Which of 9 crystals of four elements has a maximum zone-centre phonon frequency without LO shift of 1392.17 cm⁻¹, within 40.00 cm⁻¹? The maximum zone-centre phonon frequency without LO shift is calculated for one candidate at a time, with PET-MAD-S 1.6+D3(BJ) in UPET. Values of the mean nearest-neighbour distance from earlier calculations are given below for all candidates.

\begin{tabular}{lr}
\hline
candidate & mean nearest-neighbour distance (Å) \\
\hline
LiBiNF (R3m) & 2.140 \\
AlB2PN2 (Cm) & 1.580 \\
AlBAsN (P-6m2) & 1.867 \\
GaB5P2N4 (Amm2) & 1.567 \\
Sc2In2N3F3 (C2) & 2.082 \\
Ga3In3Sb2As4 (Cm) & 2.525 \\
MoGeP2F4 (Amm2) & 1.894 \\
ScAl3B2N6 (P1) & 1.703 \\
In8Te3Se3S2 (Pm) & 2.643 \\
\hline
\end{tabular}

A trend known from earlier results for crystals of four elements was used: a larger mean nearest-neighbour distance mostly goes with a lower maximum zone-centre phonon frequency without LO shift.

First, Sc2In2N3F3 is calculated, giving a maximum zone-centre phonon frequency without LO shift of 675.48 cm⁻¹.

A crystal with a smaller mean nearest-neighbour distance is required, as the last value is too low. GaB5P2N4, whose mean nearest-neighbour distance is 1.567 Å, yields 1420.49 cm⁻¹.

The target 1392.17 cm⁻¹ is thereby met, so this crystal was taken as the one looked for.